## Picking one crystal from films with (110) faces by its surface energy

The question is which of 17 films with (110) faces reaches a surface energy of 0.754 J/m², within 0.090 J/m². Candidates are calculated one after another using PET-OMat-S in UPET.

Each candidate and its mean nearest-neighbour distance, computed earlier:

```
candidate      crystal structure    film  mean nearest-neighbour distance (Å)
W5Mo2(110)                  C2/m  12.9 Å                               2.6662
NbVN2(110)                Cmc2_1   3.9 Å                               2.0235
ZnTe(110)            zinc blende   8.6 Å                               2.6274
TiCu2Au(110)              P4/mmm   4.5 Å                               2.5578
MnFe2Co(110)              P4/mmm   3.9 Å                               2.3902
Al2CoIr(110)             Heusler   4.1 Å                               2.5487
Pb2TeS(110)               P4/mmm   6.3 Å                               2.8664
HfTiCN(110)               P4/mmm   6.8 Å                               2.1611
ScHfCo2(110)             Heusler   8.9 Å                               2.6007
Mg2Si(110)          antifluorite   8.9 Å                               2.7022
InTe(110)              rock salt  11.1 Å                               3.0649
NiCu(110)                 P4/mmm   3.5 Å                               2.4213
ZrTaC2(110)               P4/mmm   4.6 Å                               2.1907
TiRuTe(110)         half-Heusler   8.6 Å                               2.5213
Al3NiAg2(110)             P4/mmm   6.3 Å                               2.6380
InAs(110)            zinc blende   8.6 Å                               2.6627
GaSb(110)            zinc blende   6.6 Å                               2.6861
```

In films with (110) faces, mean nearest-neighbour distance is a useful guide, since earlier results mostly pair a larger mean nearest-neighbour distance with a lower surface energy.

A first calculation for TiCu2Au(110) gives 1.264 J/m².

Since the value is too high, Mg2Si(110) is tried next for its larger mean nearest-neighbour distance of 2.7022 Å. It gives 0.762 J/m².

This is the crystal sought, and the search ends.